The density of CsO (Immm) as a function of share of Cs replaced by Rb

At which share of Cs replaced by Rb does CsO (Immm) reach a density of 4.4 g/cm³, within 0.1 g/cm³? We answer this with PBEsol calculations in VASP. Only the settings 0, 16.7, 50, 83.3 and 100 % are available for runs.

A first run at 83.3 % returns 4.1 g/cm³. The value is below the target. With only one point, the direction is unclear, so we try 100 % and get 3.9 g/cm³.

The linear estimate from the last two runs is about 58 %. At 50 %, the nearest setting available, the result is 4.4 g/cm³. That is close enough to the target of 4.4 g/cm³, and the search stops here.